Calculations with MS2 in GPAW are used to find, among 9 crystals that contain nitrogen, one whose band gap equals 4.72 eV within 0.20 eV. One candidate is calculated at a time. Structural relaxation was carried out separately, with rev-vdW-DF2, before the properties were computed.

The following table gives the known mean atomic mass for all candidates.

| candidate | structure | mean atomic mass (u) |
|---|---|---|
| BN | P-6m2 | 12.4 |
| AlB2N3 | P3m1 | 15.1 |
| BN | R3m | 12.4 |
| AlB3SbN3 | Imm2 | 27.9 |
| InBAsN | P3m1 | 53.6 |
| BN | wurtzite | 12.4 |
| BN | rock salt | 12.4 |
| BN | P6_3/mmc | 12.4 |
| GaN | P6_3/mmc | 41.9 |

Among crystals that contain nitrogen, a higher mean atomic mass has mostly gone with a smaller band gap in earlier results, and the search uses this as a guide.

Calculated first, AlB3SbN3 has a band gap of 0.82 eV.

Too low, so the search moves to a lower mean atomic mass. BN (P-6m2), with 12.4 u, gives 4.74 eV.

As the result falls within the tolerance, this crystal is the one the search was for.